# Screening crystals that contain titanium for a target formation energy

The goal is a formation energy of −0.9116 eV/atom, within 0.0900 eV/atom. We test 14 crystals that contain titanium one by one, using LDA in SIESTA 5.4.2. Earlier calculations provide the following values of volume per atom.

```
candidate    structure  volume per atom (Å³)
TiSnSe4         P2_1/m                  23.2
Ti3VSi3Ge           Pm                  14.1
ZrTi2N3           C2/c                  10.1
TiMoN             P3m1                  11.8
HfTiPb2O6       P4/mmm                  12.7
TiBPN            P-6m2                  11.7
TiAlRh2         P4/mmm                  13.6
Ti5CN4            I4/m                   9.3
ZrHfTiTe6           R3                  27.1
TiMoSe2S2         P3m1                  18.7
ZrTiTe2Se2          Pm                  24.5
TiW4              C2/m                  15.3
Ti4PdPt3Sn4      P-43m                  19.0
Ba2TiNbO6       P4/mmm                  12.8
```

In earlier results for crystals that contain titanium, a higher formation energy mostly comes with a larger volume per atom. Candidates are chosen with this in mind.

For Ti3VSi3Ge, the first candidate, the formation energy is −0.6965 eV/atom. Too high, so a crystal with a smaller volume per atom is tried: Ba2TiNbO6, at 12.8 Å³, which gives −3.5622 eV/atom. A linear estimate from the last two results points to a volume per atom near 14.0 Å³. The closest remaining candidate is TiAlRh2 (13.6 Å³). Its result is −0.9675 eV/atom. This crystal is the one sought, and the search stops.